Below, the biaxial strain in the (010) plane is varied for Cd3Te2Se (Imm2) until its density lies within 0.01 g/cm³ of 5.71 g/cm³. The calculations were done in VASP with r2SCAN. Calculations are available only at the following settings: -1.5, -0.75, 0, +0.75 and +1.5 %.

The first run, at 0 %, gives 5.63 g/cm³.

At this point the result is too low. It is known that stretching a crystal usually lowers its density. The search therefore continues with −1.5 %, and the value becomes 5.72 g/cm³.

That is close enough to the target of 5.71 g/cm³, and the search ends after two runs.

Between the runs, the value should pass exactly 5.71 g/cm³ at about −1.333 %, judging by interpolation.